Our goal is a crystal with an effective hole mass of 0.54 mₑ, allowing 0.05 mₑ either way. There are 10 crystals of space group I4/mmm to choose from, and each calculation, done with PBE in VASP 6.6.1, covers one of them.

The table below lists the band gap of each candidate, known from earlier calculations.

```json
[
  {"candidate": "Mg4ZnO5", "band gap (eV)": 2.586},
  {"candidate": "Na4LiBr5", "band gap (eV)": 4.066},
  {"candidate": "K5Br4Cl", "band gap (eV)": 4.364},
  {"candidate": "Sr3Hf2O7", "band gap (eV)": 3.669},
  {"candidate": "Ca4Bi2O", "band gap (eV)": 0.822},
  {"candidate": "Pb3SeS2", "band gap (eV)": 0.438},
  {"candidate": "Sr3Zr2O7", "band gap (eV)": 3.203},
  {"candidate": "Ba2ZnN2", "band gap (eV)": 0.545},
  {"candidate": "Sr3Ti2O7", "band gap (eV)": 1.879},
  {"candidate": "Pb5Te4S", "band gap (eV)": 0.489}
]
```

This trend holds for crystals of space group I4/mmm in earlier results: a larger band gap mostly comes with a larger effective hole mass. It helps us decide which candidate to try.

1. First up is Pb3SeS2, with a result of 0.15 mₑ.
2. This is too low, so a crystal with a larger band gap is chosen next: Sr3Ti2O7, with a band gap of 1.879 eV. It gives 1.41 mₑ.
3. The last two results define a straight line that meets the target at a band gap of around 0.884 eV. The nearest remaining crystal is Ca4Bi2O (0.822 eV), which gives 0.18 mₑ.

The search ends without finding a suitable crystal. By our rule and the values computed so far, the band gap should lie between 0.822 eV and 1.879 eV, yet none of the remaining candidates falls there. The closest result was for Ca4Bi2O, which gave 0.18 mₑ.